### The density of crystals of space group I-4m2: a search for a given value

Calculations with PBEsol in VASP are performed on one candidate at a time to find which of 11 crystals of space group I-4m2 has a density of 3.91 g/cm³, within 0.10 g/cm³.

The table below lists the known mean atomic mass of each candidate.

```
candidate   mean atomic mass (u)
CaCoNiSb2                     80
LaEuV2O8                      43
Zn8Te4Se3S                    81
Ga3Sb2N                       78
ZrTeO                         78
ZrTi2WC4                      52
ZrSeO                         62
Hg3Te2S                      148
In2CuAsS2                     72
Si3Ge2C                       40
ZrSO                          46
```

In earlier results for crystals of space group I-4m2, crystals with a higher mean atomic mass were mostly found to have a higher density, and this was taken into account in choosing the next candidate.

For ZrTeO, the first crystal calculated, the density comes out as 6.03 g/cm³. The result lies above the target. Accordingly, Si3Ge2C, whose mean atomic mass of 40 u is lower, is calculated next and gives 3.94 g/cm³. This crystal meets the target within the tolerance and is thus the one being looked for.